Among 8 films that contain zinc, the aim is to find one with a work function of 3.7 eV, within 0.1 eV, by calculating the work function with r2SCAN in the unnamed plane-wave code for one candidate after another. Earlier calculations provide the mean nearest-neighbour distance for every candidate, as collected in the following table.

```
candidate,crystal structure,film,mean nearest-neighbour distance (Å)
Sr3Zn3Au11Pd4(100),–,"11 Å, Pd at the surface",2.7368
Lu4Zn2CuIr(10-10),R-3m,4.1 Å,2.7259
Zr6ZnSb2(10-10),P-62m,19.8 Å,2.8517
ZnGaCuIr(100),I-4m2,7.6 Å,2.5120
MgZnPd2(101),–,"9 Å, Mg at the surface",2.5978
ZnP2(010),Pna2_1,10.2 Å,2.2265
ZnAuPd2(101),–,"9 Å, Au at the surface",2.5803
ZnNiSe2(11-20),R-3m,5.4 Å,2.4331
```

Since earlier results for films that contain zinc show a larger mean nearest-neighbour distance mostly going with a smaller work function, the candidates are chosen accordingly.

Calculated first, ZnGaCuIr(100) gives 4.5 eV. Next, because the value is too high, comes Sr3Zn3Au11Pd4(100), whose mean nearest-neighbour distance of 2.7368 Å is larger. Its result is 4.1 eV. Since the result is too high, the next candidate has a larger mean nearest-neighbour distance. This is Zr6ZnSb2(10-10), at 2.8517 Å, and it gives 3.7 eV. The crystal thus meets the target within the tolerance, and the search ended.